### Adjustment of thickness of a film with (110) faces to reach the required band gap of NaC (I4_1/acd)

The task was to find the thickness of a film with (110) faces at which the band gap of NaC (I4_1/acd) reached 3.19 eV, within 0.03 eV. This was determined with PBE calculations in GPAW. All calculations used structures previously relaxed at the PBEsol level. No runs could be made outside the settings 4.7, 7.1, 9.5 and 11.8 Å.

Run one was done at 9.5 Å and gave 3.34 eV.

The result exceeded the target, and a single run did not show which way to go. A second run at 11.8 Å gave 3.21 eV. This satisfied the target value, 3.19 eV, within the tolerance. The search was stopped after two runs.